The question taken up next concerns GaAlAs2 (R3m): which biaxial strain in the (0001) plane gives it a density of 4.49 g/cm³, to within 0.01 g/cm³? It is settled by calculations with GFN1-xTB in tblite 0.8.0. Calculations are available at 0, +1.2, +2.4 and +3.6 % and at no other settings.

The first run, at +1.2 %, gives 4.41 g/cm³. The value so far is too low. Since stretching a crystal usually lowers its density, the next setting is 0 %, which gives 4.49 g/cm³. With this result inside the tolerance, the search stops here, having taken two runs.